Target volume per atom for HfTiSn2O6 (I4mm): a scan over pressure

This search looks for the pressure that brings the volume per atom of HfTiSn2O6 (I4mm) to 12.650 Å³. A deviation of up to 0.060 Å³ is accepted. All runs use PBEsol in GPAW. Runs were possible only at the settings 0, 4, 8 and 12 GPa.

A first calculation at 0 GPa returns 13.197 Å³.

The result so far is too high. It is known that pressure lowers the volume per atom. The next run therefore uses 8 GPa. It gives 12.468 Å³.

The target lies between the results at 0 GPa and 8 GPa. The next run is at 4 GPa, between them. It gives 12.781 Å³.

Neither 4 GPa nor 8 GPa gives a result within the tolerance. Their results lie on opposite sides of the target of 12.650 Å³. The closest value is 12.781 Å³, from 4 GPa. Linear interpolation between them gives approximately 5.7 GPa.